The aim is to find the share of Se replaced by S that brings the volume per atom of Pb2TeSe (Cm) to 31.390 Å³, to within 0.060 Å³. Each run is a calculation with r2SCAN in VASP. Calculations are available only at 0, 33.3, 66.7 and 100 %.

The search begins at 33.3 %, which gives 31.601 Å³. As the value exceeds the target and the direction is not yet known, the next run is at 66.7 %. It gives 31.363 Å³. The result is within the tolerance, and with that the search is complete after two runs.